To find the pressure at which GaBAsN (P-6m2) has a volume per atom of 16.0 Å³, within 0.1 Å³, a series of PBE+D3(BJ) calculations was run in SIESTA 5.4.2. Only the settings 0, 0.5, 1, 1.5 and 2 GPa were available for the runs.

We start at 0 GPa, where the calculation yields 17.1 Å³. At this point the result is too high. It is known that pressure lowers the volume per atom. This points the search toward 0.5 GPa, where the value is 16.8 Å³. According to a straight line through the previous two runs, the target lies at about 1.83 GPa. At 2 GPa, the setting closest to this, the calculation gives 16.0 Å³. The result lies within the tolerance, and the search is complete after three runs.